This section describes a search among 10 crystals that contain cobalt for a minimum direct gap of 1.77 eV (tolerance 0.03 eV). Candidates were calculated sequentially with LDA in Quantum ESPRESSO.

The mean nearest-neighbour distance of each candidate, as known from earlier calculations, is listed in the table below.

| candidate | structure | mean nearest-neighbour distance (Å) |
|---|---|---|
| ZrCoSb | half-Heusler | 2.588 |
| ScNbCo2Sb2 | R3m | 2.497 |
| TaCoSn | half-Heusler | 2.529 |
| VCoSn | half-Heusler | 2.458 |
| ZrCoBi | half-Heusler | 2.638 |
| NbCoSi | half-Heusler | 2.396 |
| MnCo2O4 | spinel | 1.896 |
| HfCoBi | half-Heusler | 2.617 |
| NbCoSn | half-Heusler | 2.531 |
| TiCoSb | half-Heusler | 2.498 |

Earlier results for crystals that contain cobalt show that those with a larger mean nearest-neighbour distance mostly have a larger minimum direct gap, and this trend was used to guide the choice of candidates.

The first calculation, for ScNbCo2Sb2, yields a minimum direct gap of 1.22 eV. The result is under the target, so we moved to ZrCoBi, a crystal with a larger mean nearest-neighbour distance (2.638 Å). Its value is 1.76 eV. This crystal is therefore the one sought, and the search ends here.